## Finding the share of Ga replaced by Al at which Ga2InSe2S (single layer) reaches a target lattice parameter a

The question is at which share of Ga replaced by Al the lattice parameter a of Ga2InSe2S (single layer) reaches 3.7748 Å, within 0.0008 Å. This can be answered with calculations using PBEsol in GPAW 26.7.0. The set of settings is fixed at 0, 25, 50, 75 and 100 %, and runs outside that set are not possible.

I started at 25 %, which gives 3.7729 Å. The result falls short of the target, but one point gives no direction. A run at 50 % gives 3.7623 Å. That moved away from the target, so I went to the other side, to 0 %, which gives 3.7750 Å. That is within tolerance of the target, so the search stops here.